### A target mean nearest-neighbour distance among crystals that contain tin

Which of 10 crystals that contain tin has a mean nearest-neighbour distance of 2.282 Å, within 0.040 Å? The mean nearest-neighbour distance is calculated with HSE06 in the unnamed plane-wave code for one candidate at a time. Listed below is the mean atomic mass of every candidate, which is known in advance.

| candidate | structure | mean atomic mass (u) |
|---|---|---|
| InAu4Sn2Sb | I4/mmm | 158 |
| CdSnSe2 | P4/mmm | 97 |
| CuSn | NiAs type | 91 |
| SiGe3Sn2 | Imm2 | 81 |
| SiGe6Sn4C | Cm | 79 |
| Fe2PtSn | F-43m | 106 |
| AuSn4 | Ccce | 134 |
| SnSb | rock salt | 120 |
| SiGe2SnC4 | I2_12_12_1 | 43 |
| ZnSnO3 | R-3 | 46 |

Since earlier results for crystals that contain tin show a higher mean atomic mass mostly going with a larger mean nearest-neighbour distance, the candidates are chosen accordingly.

1. To begin with, CuSn is calculated and yields 2.620 Å.
2. Too high a result calls for a lower mean atomic mass, and ZnSnO3, with 46 u, gives 2.033 Å.
3. Too low a result calls for a higher mean atomic mass, and SiGe6Sn4C, with 79 u, gives 2.309 Å.

The crystal thus meets the target within the tolerance, and the search ended.